Target: a Fermi velocity of 5.203 ×10⁵ m/s for MnPt (P4/mmm), within 0.020 ×10⁵ m/s. Setting: biaxial strain in the (110) plane. Method: optB88-vdW in VASP. Runs can be done only at -1, -0.5, 0, +0.5 and +1 %, and at no other settings.

We start at 0 %, which gives 5.297 ×10⁵ m/s. Since the result is above the target and one run cannot show the way, the next run is at −1 %. It comes out at 5.158 ×10⁵ m/s.

The last two runs, joined by a straight line, suggest about −0.68 %. At −0.5 %, the nearest setting on offer, the result is 5.239 ×10⁵ m/s. The search ends without a match. The target of 5.203 ×10⁵ m/s falls between the results for the neighbouring settings −1 % and −0.5 %, and both miss the tolerance. −0.5 % comes closest with 5.239 ×10⁵ m/s. Interpolating linearly puts the target at roughly −0.72 %.